For BaSrZr2O6 (P4/mmm), we look for the biaxial strain in the (110) plane at which the minimum direct gap comes to 3.282 eV, allowing 0.007 eV either way. We use PBEsol in SIESTA for each calculation. Keep in mind that the structures were first relaxed with PBE, and only then were the values calculated with another method. The available settings are -2.4, -1.6, -0.8 and 0 %, and runs can only be done at these values.

For a start, we try 0 %, which gives 3.377 eV. Here is what we know so far: the first run used the end of the range, and its value is too high. The remaining settings all lie on one side of it. Trying −1.6 % next, we get 3.284 eV. This result is within the tolerance, and we are done after two runs.